Among 13 crystals that contain arsenic, we seek a crystal whose volume per atom equals 25.589 Å³ to within 0.700 Å³. Candidates are calculated one after the other with PBE+D3(BJ), using Quantum ESPRESSO 7.5. The mean atomic mass of each candidate is already known and is listed in the following table.

```
candidate    structure  mean atomic mass (u)
SbAs3               Pm                  86.6
InAs       zinc blende                  94.9
AgAsO2            P4mm                  53.7
In2SbAs          P-4m2                 106.6
Hg6AsP           P-6m2                 163.7
Bi7AsSe4          P3m1                 154.5
As8Te9            R-3m                 102.8
AlB5As6          P-62m                  44.2
SbAsI6              R3                 119.8
AlB3As4           Imm2                  44.9
B4AsN3           P-6m2                  20.0
GaAs          wurtzite                  72.3
SrCdAsCl          Pmm2                  77.6
```

Earlier results for crystals that contain arsenic show that those with a higher mean atomic mass mostly have a larger volume per atom. This guides the choice of the next candidate. Starting with GaAs, one obtains 22.970 Å³. The result falls short of the target. The next candidate is therefore SbAs3, whose mean atomic mass is higher at 86.6 u. Its result is 23.348 Å³. Being below the target, the result points to a crystal with a higher mean atomic mass. For As8Te9, with 102.8 u, the calculation gives 26.073 Å³. Since this crystal matches the target of 25.589 Å³, the search concludes with it.